Screening of crystals that contain cadmium for a target volume per atom

Among 12 crystals that contain cadmium, one with a volume per atom of 15.1 Å³, within 0.8 Å³, is to be found. Candidates are calculated one at a time with PBE in GPAW 26.7.0.

The candidates, with their known mean atomic mass:

```
candidate           mean atomic mass (u)
Ca2ZnCdO4 (P4/mmm)                 40.24
MgCd3Te4 (Cm)                     108.99
CdPbSe2 (R3m)                     119.39
CdBiS2Br (C2/m)                    93.08
BeCd2SeS2 (Imm2)                   62.82
Cd8SeS7 (P3m1)                     75.17
ZnCdTeSe (R3m)                     96.09
Cd4Cu7Ag (Amm2)                    83.53
Zn2CdHgS4 (P-42m)                  71.50
CdSn2Te3 (P-3m1)                  122.10
Zn2Cd3SnO6 (P3m1)                  56.89
Mn5CdSe6 (C2/m)                    71.74
```

Earlier results for crystals that contain cadmium show that those with a higher mean atomic mass mostly have a larger volume per atom. This was used to guide the choice. A first calculation, for Ca2ZnCdO4, gives 13.1 Å³. Too low. Next comes Zn2Cd3SnO6, whose mean atomic mass is higher (56.89 u). Result: 15.7 Å³. The target of 15.1 Å³ is met by this crystal. The search is complete after two runs.